The question for Ti4CdSnC2 (P-6m2) is this: at which biaxial strain in the (0001) plane does its volume per atom come to 14.21 Å³, within 0.05 Å³? Calculations with LDA in GPAW will tell us. The only settings at which we can run the calculation are -1.2, 0, +1.2 and +2.4 %.

We begin at +2.4 %, where the calculation yields 14.62 Å³. To correct a value that is too high, we use the fact that stretching a crystal usually gives it more volume. It points to +1.2 % as the next setting, for which we find 14.37 Å³. A linear estimate from the last two runs places the target near +0.4 %. The nearest setting we can use is 0 %, and there the calculation gives 14.12 Å³. Between the neighbouring settings 0 % and +1.2 % the result passes through the target of 14.21 Å³, but neither of them lands within the tolerance. The best we can offer is 0 %, at 14.12 Å³. A straight line through the two results suggests that the target corresponds to roughly +0.4 %.